A crystal with the wanted formation energy among crystals of space group C222

We go through 12 crystals of space group C222 one at a time, computing the formation energy with MACE-MPA-0 in MACE 0.3.16, until one lands within 0.0900 eV/atom of −2.2118 eV/atom. The table lists the mean nearest-neighbour distance of every candidate, taken from earlier calculations.

```
candidate,mean nearest-neighbour distance (Å)
Al4Pt2W3,2.648
TiGe2O6,1.759
In8AgAu,2.886
Cr2MoSi6,2.458
AuPdBi4Sb4,2.907
Ti2NbSi4Ge2,2.555
Mg5Ga2In,3.052
ZrGe2O6,1.781
Ta2MoSi6,2.564
Ti2VSi4Ge2,2.546
Ti2TaSi4Ge2,2.553
Hf3TiO8,2.021
```

Among crystals of space group C222, a larger mean nearest-neighbour distance mostly goes with a higher formation energy, according to earlier results. The search uses this to pick candidates. Al4Pt2W3 goes first, with a formation energy of −0.1306 eV/atom. Above target, so a smaller mean nearest-neighbour distance is next: ZrGe2O6 (1.781 Å) gives −2.2398 eV/atom. That settles it. This crystal is the one sought, found after two runs.